For CoNiMo2P2 (P-62m), we search for the pressure that gives a lattice parameter c of 7.620 Å, with a tolerance of 0.003 Å. The calculations use SevenNet-l3i5 in SevenNet 0.13.0. You can pick from 0, 1.5, 3, 4.5 and 6 GPa, and no other settings are possible for the runs.

We start at 0 GPa and get 7.655 Å.
The result so far is too high. Since pressure usually shortens the lattice parameters, the next run uses 1.5 GPa, which gives 7.638 Å.
The linear estimate from the last two runs is about 3.1 GPa. At 3 GPa, the nearest available setting, we get 7.622 Å.
This value is close enough to the target, and we stop after three runs.